This entry records a search among 13 crystals of four elements for one with a formation energy of -0.91 eV/atom, within 0.08 eV/atom. Candidates are calculated one after another with PBE, using VASP 6.6.1. Earlier calculations give the following mean nearest-neighbour distance for the candidates:

| candidate | structure | mean nearest-neighbour distance (Å) |
|---|---|---|
| NdCoAuSi3 | P-6m2 | 2.58 |
| Na6SbPS8 | P-4 | 2.48 |
| Cu2GeAsP | P4mm | 2.50 |
| Li2MoSnO6 | R3 | 1.95 |
| Zr2TiMoSi8 | P2 | 2.56 |
| BaCeO2F2 | R3m | 2.36 |
| Bi4AsBrO4 | C2/m | 2.44 |
| MnFe4Co2Ni3 | P4mm | 2.48 |
| Pb6Te3Se2S | C2 | 3.04 |
| MgZn3Cd2O6 | C222 | 2.04 |
| Fe2NiNO | I4mm | 1.94 |
| Co2Ru4WMo | P-6m2 | 2.61 |
| SrGaNO2 | P4/mmm | 2.14 |

The choice is guided by earlier results for crystals of four elements: in these, the formation energy is mostly higher where the mean nearest-neighbour distance is larger. The first calculation, for Co2Ru4WMo, gives a formation energy of 0.14 eV/atom. This is too high, so a crystal with a smaller mean nearest-neighbour distance is tried next: BaCeO2F2, whose mean nearest-neighbour distance is 2.36 Å. It gives -3.49 eV/atom. The last two results, joined by a straight line, reach the target at a mean nearest-neighbour distance of approximately 2.54 Å. The next candidate is therefore Zr2TiMoSi8 (2.56 Å), giving -0.51 eV/atom. Drawing a straight line through the two latest results gives a mean nearest-neighbour distance of about 2.53 Å. Cu2GeAsP, with 2.50 Å, is the nearest of those remaining and gives 0.15 eV/atom. Contrary to the rule of thumb, Cu2GeAsP takes the value further from the target. Evidently the mean nearest-neighbour distance is not the only factor. As the result is too high, the search moves to a smaller mean nearest-neighbour distance, choosing Bi4AsBrO4 (2.44 Å). This gives -0.91 eV/atom. At -0.91 eV/atom, Bi4AsBrO4 falls within the tolerance, and the search ends after five runs.